This memo records a search for the biaxial strain in the (001) plane at which Cu2ZnSnSe4 (I-4) has a volume per atom of 23.460 Å³, within 0.030 Å³, using PBE+D3(BJ) in CP2K 2026.2. Calculations can be carried out for -1.2, 0, +1.2 and +2.4 % only, and at no other setting.

A first calculation at 0 % returns 23.261 Å³. Status: too low. Because stretching a crystal usually gives it more volume, the search moves to +1.2 %, which yields 23.454 Å³. The result meets the target of 23.460 Å³ within tolerance. The search ends after two runs.